The search covers 12 crystals that contain copper, and ends when a candidate with a volume per atom of 26.5 Å³, within 0.6 Å³, is found. Each r2SCAN+rVV10 calculation is done in the unnamed code.

The candidates are listed below with their mean atomic mass, which is already known.

```
candidate	structure	mean atomic mass (u)
Al2Cu	P4/mmm	39
YCuCl4	I-4	49
Cu2Te	P6/mmm	85
CuF2	CdCl2 type	34
Cu2O	Pn-3m	48
YCuF4	I-4	38
CuI	P-3m1	95
BeCu2O2	I4/mmm	34
CaCuI3	cubic perovskite	97
CuI	P4/nmm	95
Cu2SiO3	P-6m2	34
Al2Cu	I4/mcm	39
```

Earlier results for crystals that contain copper show that those with a higher mean atomic mass mostly have a larger volume per atom, which guides the choice of candidate. The first candidate is Cu2SiO3, with a volume per atom of 10.1 Å³. As the result is too low, the search moves to a higher mean atomic mass, choosing CuI (P-3m1) (95 u). This gives 26.2 Å³. This is the crystal that matches 26.5 Å³, so the search finishes here.